**Search among crystals of space group C222 for a crystal with a prescribed density**

Among 12 crystals of space group C222, we searched for one with a density of 5.423 g/cm³, within 0.100 g/cm³, calculating one candidate at a time with VASP 6.6.1 at the PBEsol level. The table below gives the known mean atomic mass for all candidates.

| candidate | mean atomic mass (u) |
|---|---|
| TiC2O6 | 18.7 |
| ZrMo3Si8 | 50.3 |
| NbCr2Si6 | 40.6 |
| ZrGe2O6 | 36.9 |
| V2Zn3Al3 | 47.4 |
| ZrHf3O8 | 62.9 |
| TiSi2O6 | 22.2 |
| Al2GaP3 | 36.1 |
| Si2CO6 | 18.2 |
| Ba2Si3Ge | 71.9 |
| Y2Sc5InN8 | 39.3 |
| TiGe2O6 | 32.1 |

In earlier results for crystals of space group C222, crystals with a higher mean atomic mass mostly had a higher density as well, which guides the selection here. We began with Al2GaP3, whose density comes out as 2.946 g/cm³. As the result is too low, ZrHf3O8 was taken next because of its higher mean atomic mass, 62.9 u, and it gives 7.527 g/cm³. On a linear estimate, the target should be met at a mean atomic mass near 50.6 u. ZrMo3Si8, with a mean atomic mass of 50.3 u, is the nearest of the remaining crystals and gives 5.976 g/cm³. On a linear estimate from the two most recent results, the target corresponds to a mean atomic mass near 45.8 u. The closest remaining candidate is V2Zn3Al3, at 47.4 u. Its result is 5.585 g/cm³. The value lies above the target, and the next candidate, NbCr2Si6, has a lower mean atomic mass of 40.6 u. It yields 5.327 g/cm³. As this value agrees with 5.423 g/cm³ within the tolerance, this is the crystal sought, and the search ends here.